A target minimum optical phonon frequency among crystals of three elements

One at a time, 11 crystals of three elements are calculated with PET-OMat-S in UPET until one has a minimum optical phonon frequency of 33.6 cm⁻¹, within 4.0 cm⁻¹.

The bulk modulus of every candidate is already known from earlier calculations. The values are these.

| candidate | structure | bulk modulus (GPa) |
|---|---|---|
| CdCuS2 | P3m1 | 61.90 |
| Ni6PdPt | Pmm2 | 197.18 |
| ZrPdTe4 | P-3m1 | 30.13 |
| MgCu5S6 | Cm | 75.25 |
| CoRhRu2 | P-6m2 | 251.86 |
| ScAl2N3 | I-4m2 | 168.05 |
| WGeC2 | P3m1 | 185.80 |
| Cd5TeSe4 | I-4m2 | 42.19 |
| Mn2Co5Pt3 | P3m1 | 178.77 |
| PdPtSi | P-62m | 188.80 |
| CdHgS2 | R3m | 51.08 |

In earlier results for crystals of three elements, the minimum optical phonon frequency was mostly higher where the bulk modulus was higher. This rule, limited to crystals of three elements, informs the selection.

1. First candidate: CoRhRu2. It gives 118.7 cm⁻¹.
2. Since the value is too high, ScAl2N3 is chosen for its lower bulk modulus of 168.05 GPa. Its result is 215.4 cm⁻¹.
3. Against the rule of thumb, ScAl2N3 ends up further from the target. Clearly bulk modulus is not the only factor. The search goes on. Since the value is too high, Cd5TeSe4 is chosen for its lower bulk modulus of 42.19 GPa. Its result is 30.9 cm⁻¹.

This is the crystal that was looked for, so the search ends here.